**Selecting among carbon-doped crystals that contain nitrogen by substitution energy**

The question is which of 12 carbon-doped crystals that contain nitrogen has a substitution energy of 1.6 eV, within 0.1 eV. The substitution energy is calculated with r2SCAN in the unnamed code, one candidate at a time. Earlier calculations give the change in volume per atom of each candidate, listed in the table below.

```
candidate,crystal structure,defect,change in volume (%)
AlGa3In2N6,P3m1,"C-doped, cell of 48 atoms",0.436
CdSiN2,Pna2_1,"C-doped, cell of 32 atoms",0.961
AlGa5P3N3,P3m1,"C-doped, cell of 48 atoms",-0.296
Hf2TiNb3N6,P3m1,"C-doped, cell of 48 atoms",0.246
ZnAlNO,Pca2_1,"C-doped, cell of 32 atoms",1.095
Co3CuN,Pm-3m,"C-doped, cell of 40 atoms",0.179
Sc4AlN5,I4/m,"C-doped, cell of 30 atoms",0.904
Sc3GeN2,P6_3/mmc,"C-doped, cell of 36 atoms",1.052
HfTi4N5,R-3m,"C-doped, cell of 40 atoms",0.362
Ga4PN3,P-43m,"C-doped, cell of 32 atoms",0.459
InBSbN,R3m,"C-doped, cell of 28 atoms",0.110
MoN,P6_3mc,"C-doped, cell of 32 atoms",0.257
```

For carbon-doped crystals that contain nitrogen, earlier results link a larger change in volume per atom with a higher substitution energy in most cases, which indicates where to look next. For C-doped Sc3GeN2, the first candidate, the result is 2.6 eV. The value is too high, which points to a smaller change in volume per atom. The next candidate, C-doped Sc4AlN5 at 0.904 %, gives 4.1 eV. The step to C-doped Sc4AlN5 led away from the target, against the rule of thumb, so the change in volume per atom cannot be the whole story. The search carries on. The next candidate, C-doped InBSbN, has a smaller change in volume per atom of 0.110 %, chosen because the last result was too high. Its result is 1.1 eV. Joining the last two points by a straight line gives about 0.242 % as the change in volume per atom for the target. Among those left, C-doped Hf2TiNb3N6 at 0.246 % is nearest, with a result of 1.4 eV. From a linear estimate, the target should correspond to a change in volume per atom of about 0.337 %. Next is C-doped HfTi4N5, whose change in volume per atom of 0.362 % is nearest to that, giving 1.5 eV. This is the crystal that matches 1.6 eV, found after five runs.